At what biaxial strain in the (001) plane does the band gap of SiGeO4 (P-42_1m) reach 3.262 eV, within 0.010 eV? Calculations with AM05 in VASP 6.6.1 answer this question. The calculations start from structures relaxed with another method, r2SCAN. The settings open to calculation are -0.8, 0, +0.8 and +1.6 %.

The search starts at +0.8 %, where the value is 3.073 eV.

With the value below the target, a probe at 0 % follows. It returns 3.166 eV.

The last two runs define a straight line. It meets the target at roughly -0.83 %, so the next run is at -0.8 %. The value is 3.267 eV.

With this result the target is met within the tolerance. In total the search took three runs.